We now ask which of 16 crystals that contain lithium has a band gap of 6.0 eV, within 0.2 eV. The band gap is calculated with PBEsol in the unnamed code, one candidate at a time.

The table below summarizes the formation energy of each candidate, taken from earlier calculations.

```
candidate           formation energy (eV/atom)
LiYRhSb (F-43m)                          -0.87
LiInSe2 (I4_1/amd)                       -0.78
LiYbRhSb (F-43m)                         -0.69
LiScRhSb (F-43m)                         -0.89
NaLiCO3 (P6_3/mmc)                       -1.72
Li6Si2SnF18 (P3)                         -3.02
LiNbSe3 (R3c)                            -0.76
Na3LiC2O6 (P-6m2)                        -1.74
LiSbSe2 (I4_1/amd)                       -0.65
LiNbS3 (R3c)                             -0.97
Li2InSbSe4 (I-4m2)                       -0.71
Li6SiSn2F18 (P3)                         -2.88
NaLi3C2O6 (P-3m1)                        -1.76
LiLuRhSb (F-43m)                         -0.84
Li2CO3 (P6_3/mmc)                        -1.81
Li2PbF6 (P321)                           -2.39
```

For crystals that contain lithium, earlier results suggest a simple trend: the formation energy and the band gap tend to move in opposite directions, so a higher formation energy mostly means a smaller band gap. We let this trend guide the search. Our starting candidate is LiLuRhSb. Its band gap turns out to be 0.7 eV. The result is below the target. We therefore choose a candidate with a lower formation energy, namely Li6SiSn2F18 at -2.88 eV/atom, and obtain 5.5 eV. That lies below the target, so we look for a lower formation energy. The choice is Li6Si2SnF18, whose formation energy is -3.02 eV/atom, and the result is 6.0 eV. This crystal is the one we were looking for, so the search ends here.